Among 13 crystals that contain bromine, one with a Debye temperature of 164.2 K, within 6.0 K, is sought. Each candidate gets a separate PET-OMAD-S calculation in UPET 0.3.1. The table lists the mean nearest-neighbour distance for each candidate, taken from earlier calculations.

| candidate | structure | mean nearest-neighbour distance (Å) |
|---|---|---|
| Rb3AgBr4 | Pm-3m | 3.282 |
| LiBr | rock salt | 2.705 |
| Cu4BrCl3 | P-43m | 2.305 |
| Sr3CaBr2N2 | Pm | 2.677 |
| Ca5Br8Cl2 | P4/n | 2.889 |
| Cu2IBr | P-4m2 | 2.475 |
| Cs2BrCl | P-3m1 | 3.510 |
| Zn2CdHgP2BrCl | Cm | 2.404 |
| SrBr2 | fluorite | 3.163 |
| Sr4H4Br3Cl | I4mm | 2.688 |
| Ag3BrCl2 | I4/mmm | 2.696 |
| Cs4IBr3 | Im-3m | 3.737 |
| CsKIBr | P4mm | 3.430 |

Among crystals that contain bromine, earlier results link a larger mean nearest-neighbour distance to a lower Debye temperature in most cases. The search uses this.

First calculated is Cs4IBr3: 130.0 K. This is too low, so the next candidate has a smaller mean nearest-neighbour distance: Cs2BrCl, at 3.510 Å. It gives 118.7 K. The value of Cs2BrCl went the wrong way, so the mean nearest-neighbour distance does not settle the result on its own. The search continues. Since the result lies below the target, Rb3AgBr4 comes next, with a smaller mean nearest-neighbour distance of 3.282 Å. Its value is 146.3 K. Linear estimate: a mean nearest-neighbour distance of about 3.134 Å. Nearest remaining candidate: SrBr2, at 3.163 Å, giving 167.8 K. This crystal is the one sought, and the search ends.